For Ru (hcp), I need the strain along [11-20] under uniaxial stress that brings the Fermi velocity to 6.719 ×10⁵ m/s, within 0.005 ×10⁵ m/s. The runs use r2SCAN in VASP 6.6.1. I have no settings other than -1.5, -0.75, 0, +0.75 and +1.5 % to work with.

At 0 % the result is 6.678 ×10⁵ m/s. Below the target. To find the direction, I add a run at -0.75 %. It gives 6.705 ×10⁵ m/s.

Right way, too small a step. I try -1.5 %, which gives 6.731 ×10⁵ m/s. No setting meets the tolerance. The target lies between the results of -1.5 % and -0.75 %, but neither is close enough. The closer one is -1.5 %, with 6.731 ×10⁵ m/s. A straight line between the two results reaches 6.719 ×10⁵ m/s at about -1.15 %.